The question is which of 11 crystals that contain boron reaches a density of 3.517 g/cm³, give or take 0.200 g/cm³. Each candidate gets its own PBEsol calculation in Quantum ESPRESSO 7.5. For guidance, this is the known mean atomic mass of each candidate:

| candidate | structure | mean atomic mass (u) |
|---|---|---|
| SrB6 | Pm-3m | 22 |
| YHf2B6 | R-3m | 57 |
| YRh3B | Pm-3m | 82 |
| Cd3BN3 | P4/mmm | 56 |
| BP | R-3m | 21 |
| Al5BP6 | Cm | 28 |
| GaInB2N4 | P4/mmm | 33 |
| GaBAsN | Pmm2 | 42 |
| Al4GaBN6 | P3m1 | 23 |
| GaBSb2 | P-4m2 | 81 |
| GaInB2As4 | P4/mmm | 63 |

So to pick the next candidate, we lean on what earlier results show for crystals that contain boron: those with a higher mean atomic mass mostly have a higher density.

First up is YHf2B6: 9.086 g/cm³. The value being too high, the search turns to BP, which has a lower mean atomic mass (21 u). Its calculated value is 2.992 g/cm³. A linear estimate from the last two runs points to a mean atomic mass of around 24 u. So next is Al4GaBN6, at 23 u, and the result is 3.807 g/cm³. Since the result is above the target, we pick SrB6 with its lower mean atomic mass of 22 u. That gives 3.485 g/cm³. So the search stops here: this crystal is the one, found after four runs.